To find a crystal with a maximum zone-centre phonon frequency without LO shift of 654.19 cm⁻¹, within 20.00 cm⁻¹, among 11 crystals that contain zirconium, the candidates are calculated successively with revPBE in SIESTA. The candidates, together with their mean nearest-neighbour distances from earlier calculations, are listed below.

| candidate | structure | mean nearest-neighbour distance (Å) |
|---|---|---|
| ZrN | rock salt | 2.31 |
| RbZr2InO6 | I-42m | 2.21 |
| Zr2HfO6 | C2 | 1.97 |
| ZrIr3 | Cu3Au type | 2.82 |
| Ba2ZrSnO6 | P4/mmm | 2.29 |
| Ca2ZrSnO6 | P4/mmm | 2.23 |
| ZrHfN2 | P4/mmm | 2.30 |
| BaZrO3 | cubic perovskite | 2.30 |
| ZrHf3O8 | P-43m | 2.11 |
| ZrSnPb2O6 | P4/mmm | 2.26 |
| ZrRu | CsCl type | 2.85 |

In earlier results for crystals that contain zirconium, the mean nearest-neighbour distance and the maximum zone-centre phonon frequency without LO shift mostly move in opposite directions, those with a larger mean nearest-neighbour distance having a lower maximum zone-centre phonon frequency without LO shift. This serves as a guide to the choice.

Ca2ZrSnO6 is calculated first and gives 780.44 cm⁻¹.

This result is too high, so a crystal with a larger mean nearest-neighbour distance is taken next: ZrN, with a mean nearest-neighbour distance of 2.31 Å. It gives 472.23 cm⁻¹.

Drawing a straight line through the two most recent results, the target corresponds to a mean nearest-neighbour distance of approximately 2.26 Å. The closest remaining candidate is ZrSnPb2O6, at 2.26 Å, which gives 703.50 cm⁻¹.

To lower the result, the search moves to a larger mean nearest-neighbour distance, selecting ZrHfN2 (2.30 Å). The value obtained is 489.34 cm⁻¹.

Since the value falls short of the target, the next candidate should have a smaller mean nearest-neighbour distance. The choice falls on Ba2ZrSnO6 (2.29 Å), which gives 667.86 cm⁻¹.

With this value, the crystal meets the target of 654.19 cm⁻¹ and the search is complete after five runs.